Films that contain nitrogen: locating a crystal with a chosen electron affinity

We look among 9 films that contain nitrogen for one with an electron affinity of 4.0 eV, within 0.1 eV. The electron affinity is calculated for one candidate at a time, with PBE+D3 in CP2K 2026.2. The crystal structures were relaxed with PBE beforehand. Earlier calculations give the band gap of each candidate:

```
candidate        crystal structure                     film  band gap (eV)
Ge2SnN4(010)                P2_1/m                    6.4 Å            0.6
Si2CN4(100)                   Aea2                    8.3 Å            3.6
Ge3N4(0001)                 P6_3/m                    6.2 Å            1.0
GaInAsN(11-20)                 R3m                    5.6 Å            0.2
AlGaInN3(11-20)               P3m1                    8.2 Å            0.9
Ca2NF(11-20)                  R-3m                    7.1 Å            1.0
Al4InN5(10-10)                   –  14 Å, In at the surface            0.8
Si3N4(0001)                 P6_3/m                    7.3 Å            1.9
InN(11-20)                wurtzite                    7.2 Å            0.5
```

For films that contain nitrogen, band gap and electron affinity mostly move in opposite directions in earlier results. A larger band gap therefore suggests a smaller electron affinity. First, GaInAsN(11-20): the electron affinity is 4.5 eV. Since the value is too high, we try Ge2SnN4(010). Its band gap of 0.6 eV is larger. The result is 5.5 eV. The value for Ge2SnN4(010) moved away from the target. Thus band gap is not the only factor. We go on. Since the value is too high, we try Si3N4(0001). Its band gap of 1.9 eV is larger. The result is 4.0 eV. This is the crystal sought. In total, three runs were made.